# BeHgS2 (R3m): strain along [0001] under uniaxial stress needed for a chosen band gap

Target: a band gap of 0.60 eV for BeHgS2 (R3m), within 0.02 eV, to be reached by adjusting the strain along [0001] under uniaxial stress. Runs use PBE in GPAW. Before these runs, all structures were relaxed using PBEsol. Calculations are available at 0, +1.2, +2.4 and +3.6 % and at no other settings.

At 0 % the result is 0.97 eV.

The first run used an extreme setting and gave a value that is too high, so only settings on one side remain. Next is +2.4 %, which gives 0.73 eV.

The last two runs give a linear estimate of about +3.7 %. Nearest available: +3.6 %, with 0.60 eV.

The search ends with this run, as the result lies within the tolerance.

All runs above, in order of execution:

| strain (%) | band gap (eV) |
|---|---|
| 0 | 0.97 |
| 2.4 | 0.73 |
| 3.6 | 0.60 |